## Density across crystals of space group P4/nmm: a search for a target value

Which of 10 crystals of space group P4/nmm has a density of 7.827 g/cm³, within 0.200 g/cm³? We calculate the density candidate by candidate with SevenNet-l3i5 in SevenNet.

We start from the mean atomic mass, which is known for all candidates:

```
candidate   mean atomic mass (u)
CaHF                        20.0
MgHF                        14.8
AlGaFe2Co4                  55.5
WMoO6                       47.0
Pt2Sb                      170.6
TiRh                        75.4
CaGaN                       41.3
Sn2SeS                      87.1
SrHF                        35.9
LiPbOF                      62.3
```

Among crystals of space group P4/nmm, a higher mean atomic mass mostly goes with a higher density, according to earlier results. We use this to pick the next candidate.

The search opens with WMoO6. Its density is 5.343 g/cm³. This is too low, so we take a crystal with a higher mean atomic mass next: TiRh, whose mean atomic mass is 75.4 u. It gives 8.189 g/cm³. A straight line through the last two results puts the target at a mean atomic mass of about 71.8 u. Among the remaining candidates LiPbOF comes nearest (62.3 u), and it gives 7.786 g/cm³. The value meets the target of 7.827 g/cm³ within the tolerance, so this crystal is the one we want.